Our search covers 10 crystals that contain phosphorus. The target is a band gap of 1.80 eV with a tolerance of 0.07 eV. Each step is one calculation with r2SCAN in GPAW. A different method, PBEsol, was used to relax the structures first.

The table below gives the mean atomic mass of each candidate, which is known in advance.

```
candidate	mean atomic mass (u)
BPS4 (I-4)	28.34
Ga3SbAsP (Pm)	72.80
Al4Bi2SbP (Pmm2)	84.83
Al2AsP (F-43m)	39.96
Al2Ga4As5P (Cm)	61.54
AlInAsP (Pmm2)	61.92
In2SbP (P4/mmm)	95.59
Cu4BiAs2PS4 (Pm)	64.35
AlGa5P6 (Cm)	46.79
In2SbP (P3m1)	95.59
```

A trend from earlier results guides the choice. Among crystals that contain phosphorus, those whose mean atomic mass is higher mostly have a band gap that is smaller.

We start the search with BPS4 and obtain 2.60 eV. The value is above the target. We therefore choose AlGa5P6, which has a higher mean atomic mass of 46.79 u, and obtain 1.86 eV. The result lies within the tolerance, so we have found the crystal we wanted after two runs.